At what share of Br replaced by I does the band gap of Cs2AgBiBr6 (Fm-3m) reach 1.47 eV, within 0.03 eV? To be settled by HSE06@PBE calculations in GPAW. Structures were relaxed beforehand with PBEsol. We are restricted to 0, 16.7, 66.7, 83.3 and 100 %. Any other setting cannot be run.

Run 1, at 83.3 %, gives 1.40 eV.

That is below the target. With only one point the direction is unclear, so a second run at 66.7 %, giving 1.47 eV. Inside the tolerance, so search finished. Total: two runs.